## Finding the biaxial strain in the (0001) plane at which Ba2TeS (R-3m) reaches a given maximum zone-centre phonon frequency without LO shift

For Ba2TeS (R-3m), the maximum zone-centre phonon frequency without LO shift depends on the biaxial strain in the (0001) plane. Using PBEsol in Quantum ESPRESSO, we search for the biaxial strain in the (0001) plane that gives 163.5 cm⁻¹, within 0.6 cm⁻¹. Consider only -1.5, -0.75, 0, +0.75 and +1.5 %, since runs at any other setting are not possible here.

The run at 0 % returns 169.4 cm⁻¹. Too high. To learn which way to move, a second run follows at +0.75 %, giving 166.3 cm⁻¹. A straight line through the last two runs reaches the target at about +1.43 %. The nearest available setting is +1.5 %, which gives 163.5 cm⁻¹. Since this agrees with the target 163.5 cm⁻¹ within the tolerance, the search stops here.

The following table lists each run in turn, from first to last.

| strain (%) | max. phonon at Γ, no LO shift (cm⁻¹) |
|---|---|
| 0 | 169.4 |
| 0.75 | 166.3 |
| 1.5 | 163.5 |